We have 13 films that contain sulfur. We want one with an ionisation energy of 6.596 eV, give or take 0.080 eV. Each candidate is calculated in turn, using LDA in GPAW 26.7.0. Earlier calculations give the mean nearest-neighbour distance of each candidate. They are listed below.

| candidate | crystal structure | film | mean nearest-neighbour distance (Å) |
|---|---|---|---|
| SrS(001) | rock salt | 11.8 Å | 2.92 |
| Ga2S3(100) | Imm2 | 7.3 Å | 2.22 |
| SnS2(110) | I-42d | 5.7 Å | 2.37 |
| Cd3Se2S(10-10) | – | 11 Å, S at the surface | 2.50 |
| ZnS(10-10) | wurtzite | 16.2 Å | 2.26 |
| Cd3Te2S(10-10) | – | 12 Å, S at the surface | 2.61 |
| MgSnSeS(11-20) | R3m | 5.9 Å | 2.54 |
| MgS(10-10) | wurtzite | 3.5 Å | 2.34 |
| LiAgS(100) | Cmcm | 6.8 Å | 2.35 |
| Sn2Pb3S5(001) | – | 15 Å, Sn at the surface | 2.74 |
| Na2S(110) | antifluorite | 20.3 Å | 2.74 |
| PbS(001) | – | 15 Å, Pb at the surface | 2.79 |
| GeSnS2(010) | Cm | 5.8 Å | 2.42 |

We can use a trend seen in films that contain sulfur. Those with a larger mean nearest-neighbour distance mostly have a lower ionisation energy.

We begin with Cd3Se2S(10-10). Its calculated ionisation energy is 5.974 eV. With the result below the target, the search moved to MgS(10-10), whose mean nearest-neighbour distance is smaller at 2.34 Å, and obtained 6.602 eV. So this is the crystal that matches the target of 6.596 eV. The search ends.